Search among films that contain magnesium for a target ionisation energy

An ionisation energy of 5.175 eV, to within 0.090 eV, is the aim of a search among 13 films that contain magnesium. Candidates are calculated one at a time with PBE in the unnamed plane-wave code.

The band gap of each candidate is known from earlier calculations and is listed below.

```
candidate	crystal structure	film	band gap (eV)
MgCdSe2(11-20)	R3m	6.5 Å	1.978
MgZnO2(11-20)	P3m1	4.9 Å	2.205
MgZn3CdGeO6(10-10)	–	10 Å, Ge at the surface	1.417
MgGeN2(11-20)	P3m1	4.9 Å	0.839
MgZnSe2(11-20)	P3m1	10.4 Å	2.222
CaMgGe(110)	half-Heusler	14.4 Å	0.664
MgZn4O5(10-10)	–	14 Å, Mg at the surface	1.120
MgZn4S5(11-20)	R3m	5.8 Å	2.671
Mg2Zn8S5O5(11-20)	–	8 Å, O at the surface	1.729
Mg3Zn2O5(010)	Immm	8.6 Å	2.373
LiMgP(10-10)	P-62m	11.3 Å	0.641
MgSiO3(001)	C2/m	11.1 Å	2.589
MgCd3O4(010)	Cm	7.1 Å	1.121
```

Among films that contain magnesium, a higher ionisation energy is mostly seen where the band gap is larger, according to earlier results. This guides the selection. MgZnO2(11-20) is calculated first and yields 5.669 eV. Too high a value is obtained, so the search moves to a smaller band gap. For Mg2Zn8S5O5(11-20), with 1.729 eV, the result is 5.502 eV. A band gap of about 0.797 eV is estimated for the target by a straight line through the last two points. MgGeN2(11-20), with 0.839 eV, comes nearest and yields 5.207 eV. The crystal sought is thus found after three runs.